**Searching point defects in crystals that contain aluminium for a target defect formation energy**

Which of 14 point defects in crystals that contain aluminium has a defect formation energy of 3.596 eV, within 0.400 eV? Each candidate is calculated in turn. The calculations use MACE-MPA-0 in MACE 0.3.16. Earlier calculations give the maximum shift of a host atom of each candidate. The table lists them.

```
candidate,crystal structure,defect,max. shift of a host atom (Å)
AlIn2SbAs2,I-4m2,"Al vacancy, −3% biaxial strain in the (001) plane, cell of 29 atoms",0.180
TiAlO3,R3c,"Ti vacancy, cell of 39 atoms",0.194
Al6Ga,C2/m,"Ga vacancy, cell of 34 atoms",0.163
AlGa2InO6,Cm,"Ga vacancy (site 2 of 2), cell of 29 atoms",0.272
Al3Ga3AsP5,Cm,"Al vacancy (next to 1 As and 3 P), cell of 23 atoms",0.411
MgAl2,P-3m1,"Al vacancy, cell of 26 atoms",0.052
GaAlN2,Cm,"Ga vacancy (site 2 of 3), cell of 35 atoms",0.272
GaAl3N4,Pmn2_1,"Al-on-Ga antisite, cell of 32 atoms",0.055
Al4CuRu,I422,"C interstitial, cell of 25 atoms",0.220
Al3InP4,I-42m,"Al vacancy (site 2 of 2), cell of 31 atoms",0.132
TaAl10Cu,R-3,"Al vacancy (next to 9 Al and 3 Cu), cell of 35 atoms",0.090
AlGaAg2S4,I-4,"Al-on-Ga antisite, cell of 32 atoms",0.040
Al2CdTe4,I-4,"Al vacancy (site 1 of 2), cell of 34 atoms",0.840
Al4GeO8,C2/m,"Al vacancy (4-fold site), cell of 25 atoms",0.268
```

Earlier results cover point defects in crystals that contain aluminium. In them, a higher defect formation energy usually accompanies a larger maximum shift of a host atom. That trend guides which candidate comes next. A first calculation for the Ga vacancy in GaAlN2 gives 6.523 eV. Too high. The next pick is the Al vacancy in Al3InP4, whose maximum shift of a host atom is smaller, at 0.132 Å. The result is 3.988 eV. This is the crystal sought. The search is complete.